### Fe3Ni2 (P4/mmm): search over biaxial strain in the (001) plane for a target volume per atom

Question for this entry: at which biaxial strain in the (001) plane does the volume per atom of Fe3Ni2 (P4/mmm) come to 11.065 Å³ (within 0.020 Å³)? I answer it with PET-OMat-S runs in UPET. For this, I am restricted to runs at -2, -1, 0, +1 and +2 %.

I started at 0 % and got 11.319 Å³. The current value is too high, and stretching a crystal usually gives it more volume. That points me to -2 %, which came out at 11.059 Å³. Good enough: the result is within tolerance, and I made two runs in total.